Strain along [100] under uniaxial stress as a handle on the density of TaMo3Te3S5 (Pm)

The question is at which strain along [100] under uniaxial stress the density of TaMo3Te3S5 (Pm) reaches 6.965 g/cm³, within 0.004 g/cm³. I answered it with PBE+D3(BJ) calculations in VASP. Only 0, +0.8, +1.6 and +2.4 % are available as settings for the runs, so intermediate values can't be checked directly.

I started at 0 % and got 6.992 g/cm³. The current value is too high, and stretching a crystal usually lowers its density. That makes +1.6 % the sensible next step. It gave 6.934 g/cm³. From the last two runs, a linear estimate gives about +0.74 %. The next run is at +0.8 %, the closest setting available, and it gives 6.963 g/cm³. That's within the tolerance, so the search is done.